Target band gap of AlBPN (P3m1): scan over biaxial strain in the (0001) plane

The band gap of AlBPN (P3m1) was to be brought to 1.692 eV, within 0.030 eV, by choice of the biaxial strain in the (0001) plane. The runs used HSE06@PBE in GPAW. Relaxation of the structures had been done with PBEsol, ahead of the calculations listed here. No runs were possible between or beyond the listed settings, which were -3, -2, -1 and 0 %.

A first run at 0 % gave 2.050 eV.

With the first run already at the end of the available settings and its result too high, only one side was left to search. The run at -2 % followed and gave 1.674 eV.

With this the target was reached within the tolerance. The search took two runs in total.

Interpolation between the runs put the exact value of 1.692 eV at about -1.90 %.